**The band gap of K2Na2I2O (I4/mmm) as a function of share of I replaced by Cl**

The aim is the share of I replaced by Cl that brings the band gap of K2Na2I2O (I4/mmm) to 3.411 eV within 0.007 eV. The calculations use PBE0 in VASP 6.6.1. The calculations start from structures previously relaxed with r2SCAN. Calculations are available only at 0, 25, 50, 75 and 100 %.

At 25 %, the first calculation yields 3.396 eV. A single run leaves the direction open, and the value is below the target. We therefore calculate at 0 % as well and obtain 3.429 eV. The target of 3.411 eV lies between the results for 0 % and 25 %, which are neighbouring settings, but neither is within the tolerance. The closer one is 25 %, with 3.396 eV. Linear interpolation between the two reaches the target at about 14 %.